Finding the biaxial strain in the (001) plane that gives FeCoB (Ima2) the density I want

The aim is to locate the biaxial strain in the (001) plane for which the density of FeCoB (Ima2) comes to 8.078 g/cm³ within 0.020 g/cm³, using PET-OMat-S in UPET. We can run the calculation at -3, -2, -1 and 0 % and at no other setting.

The first run, at 0 %, gives 7.834 g/cm³. Because stretching a crystal usually lowers its density, a result that is too low points toward -2 %. Running that setting gives 8.023 g/cm³. Following a linear estimate based on the last two runs, the target lies near -2.6 %. The nearest available choice, -3 %, gives 8.131 g/cm³. The target of 8.078 g/cm³ lies between the results for -3 % and -2 %, which are neighbouring settings, but neither result is within the tolerance. The closest is -3 % at 8.131 g/cm³, and a straight line between the two results would reach the target at about -2.5 %.